For Ti3CrCN3 (Cm), the aim is to locate the pressure at which the lattice parameter b equals 2.988 Å within 0.001 Å. The runs below were done with r2SCAN in the unnamed plane-wave code. Calculations for this entry are available only at 0, 1.5, 3, 4.5 and 6 GPa.

Starting at 0 GPa, the calculation gives 3.003 Å. So far the result is too high. It is known that pressure usually shortens the lattice parameters, so 1.5 GPa is the natural next step, and it gives 2.998 Å. A straight line through the last two runs reaches the target at about 4.5 GPa. The nearest available setting is 4.5 GPa, which gives 2.988 Å. This meets the target of 2.988 Å within the tolerance, and the search is complete.

The following table gathers all of these runs in the order in which they were carried out.

```
pressure (GPa)  b (Å)
0               3.003
1.5             2.998
4.5             2.988
```